Selecting one of the crystals that contain aluminium by its minimum optical phonon frequency

With PBE+D3 in VASP, 10 crystals that contain aluminium are calculated one at a time until a minimum optical phonon frequency within 7.0 cm⁻¹ of 96.6 cm⁻¹ is found.

The mean atomic mass of each candidate is already known and is listed below.

| candidate | mean atomic mass (u) |
|---|---|
| Al3InAs4 (P-43m) | 61.9 |
| Al2SeS (P-6m2) | 41.2 |
| Al3SbAs2 (I-4m2) | 58.8 |
| Al2SbP (P-4m2) | 51.7 |
| Al2PN (P3m1) | 24.7 |
| Al2Cu (antifluorite) | 39.2 |
| AlInAsP (R3m) | 61.9 |
| GaAlP2 (P-4m2) | 39.7 |
| GaAlAs2 (P-4m2) | 61.6 |
| AlN (wurtzite) | 20.5 |

Earlier results for crystals that contain aluminium show that those with a higher mean atomic mass mostly have a lower minimum optical phonon frequency. This guides the choice of candidates.

1. The search starts with AlN, which gives 238.9 cm⁻¹.
2. The result exceeds the target. The next candidate therefore has a higher mean atomic mass: Al2SbP (51.7 u), which gives 95.4 cm⁻¹.

This is the crystal that was sought, and the search ends.